On the dependence of the Fermi velocity of CoRh (R-3m) on biaxial strain in the (11-20) plane

The aim is to find, by calculation with PW91 in SIESTA 5.4.2, the biaxial strain in the (11-20) plane for which the Fermi velocity of CoRh (R-3m) equals 3.45 ×10⁵ m/s within 0.01 ×10⁵ m/s. Calculations are available at 0, +1.2, +2.4 and +3.6 % and at no other settings.

The search opens with a run at +2.4 %, which gives 3.43 ×10⁵ m/s. Too low as it stands, the result leaves open which direction to take, so a second calculation follows at 0 %. It yields 3.51 ×10⁵ m/s. Since the results at 0 % and +2.4 % bracket the target, +1.2 %, which lies between them, is tried next, giving 3.46 ×10⁵ m/s. That is close enough to the target of 3.45 ×10⁵ m/s, so no further run is needed.